We have 10 crystals of space group C2/m. We want one with a volume per atom of 22.31 Å³, give or take 0.50 Å³. Each candidate is calculated in turn with PBE+U in VASP. We already know the mean atomic mass of every candidate. It is listed below:

```
candidate     mean atomic mass (u)
Pr2Eu2Mg7Ge6                    70
Ba2Ca2MnF10                     40
MnCr2Co2O8                      31
Cr2NiAg3O6                      49
Rb2V3AgF12                      37
CrCoAg2O4                       49
Cs2Ga2Co2O7                     49
Eu2AlHg6                       170
LiV3Mn2O8                       28
LiEu2Si3                        66
```

For crystals of space group C2/m, mean atomic mass and volume per atom tend to rise together. A higher mean atomic mass mostly means a larger volume per atom. This trend steers the search.

Starting with Ba2Ca2MnF10, we obtain 16.38 Å³.

The last result is too low. So the next candidate has a higher mean atomic mass: Pr2Eu2Mg7Ge6, at 70 u. It gives 23.79 Å³.

Drawing a straight line through the last two results gives about 64 u for the mean atomic mass. Of those left, LiEu2Si3 (66 u) is nearest: 22.59 Å³.

This is the crystal we wanted. No further candidates are needed.